The transverse speed of sound of crystals of space group I4_1md: a targeted search

The aim is to find, among 15 crystals of space group I4_1md, a crystal whose transverse speed of sound is 4.202 km/s to within 0.090 km/s. Candidates were calculated one after another using MACE-MPA-0 in MACE.

The following table lists the volume per atom of each candidate, taken from earlier calculations.

| candidate | volume per atom (Å³) |
|---|---|
| TiMoN | 12.2 |
| VSiO4 | 9.1 |
| NbP | 15.5 |
| IrWO4 | 11.7 |
| IrSnO4 | 11.9 |
| NbAs | 17.5 |
| NbN | 11.0 |
| TiS | 14.8 |
| LaTiSi | 24.0 |
| Ba2O3 | 19.6 |
| TaS | 15.2 |
| LaMgSi | 25.4 |
| W2Si3Ge | 13.9 |
| HfVO4 | 11.6 |
| HfGeO4 | 11.2 |

Among crystals of space group I4_1md, a larger volume per atom has in earlier results mostly gone together with a lower transverse speed of sound, and the search makes use of this.

1. For LaTiSi, the first candidate, the calculated transverse speed of sound is 2.164 km/s.
2. As the result falls short of the target, the search moves to a smaller volume per atom. The next candidate, W2Si3Ge (13.9 Å³), yields 4.146 km/s.

Since the value is within the tolerance, this crystal is identified as the one sought, and no further candidates need to be examined.